For NaCoO2 (R-3m), the aim was to find the share of Co replaced by In at which the mean nearest-neighbour distance reaches 2.0318 Å, to within 0.0100 Å. The calculations were made with PBEsol in GPAW 26.7.0. Runs are possible only at the following settings: 0, 33.3, 66.7 and 100 %.

At 66.7 %, the first calculation gave 2.0987 Å. This value is too high. As one run does not show which way to go, I tried 33.3 % next, which gave 2.0540 Å. The direction was right, though the step was too small. A run further on, at 0 %, gave 2.0275 Å. As this is within the tolerance, no further runs were needed. The search took three runs in total. An interpolation between the runs puts the setting for exactly 2.0318 Å at about 5.4 %.

Below is a table of all the runs mentioned, kept in their original order.

\begin{tabular}{lr}
\hline
share replaced (\%) & mean nearest-neighbour distance (Å) \\
\hline
66.7 & 2.0987 \\
33.3 & 2.0540 \\
0 & 2.0275 \\
\hline
\end{tabular}